For 11 crystals that contain germanium, the effective electron mass is calculated successively with r2SCAN in VASP 6.6.1 until one is found with a value of 0.16 mₑ, within 0.02 mₑ. The calculations rest on crystal structures obtained beforehand by relaxation with PBE.

For each candidate the band gap is known from prior calculations, as set out below.

| candidate | structure | band gap (eV) |
|---|---|---|
| SiGe3Pb4C8 | I-4m2 | 0.63 |
| HfSi4Ge6Sn | C222 | 0.39 |
| Hf2GeO6 | Immm | 1.18 |
| Ge3Sn3N8 | Pm | 0.93 |
| MgGeO3 | Cm | 0.55 |
| Si10GeC | Cm | 0.53 |
| SiGeO4 | P-6m2 | 4.68 |
| Mg4SiGeO8 | C2/m | 3.83 |
| MgHg3Ge2Se8 | C2 | 0.83 |
| HfSiGeSnO8 | P2 | 2.95 |
| Zr3GeO8 | Amm2 | 3.05 |

For crystals that contain germanium, the band gap and the effective electron mass have been found to rise together in most cases, which informs the selection of the next candidate. Starting with MgHg3Ge2Se8, the calculated effective electron mass amounts to 0.11 mₑ. As the result is too low, Hf2GeO6 is chosen next, its band gap of 1.18 eV being larger. It produces 0.57 mₑ. The last two results, taken along a straight line, suggest a band gap near 0.87 eV. Among those not yet calculated, Ge3Sn3N8 comes closest at 0.93 eV. Its result is 0.16 mₑ. This crystal thus satisfies the condition of the search, which ends here.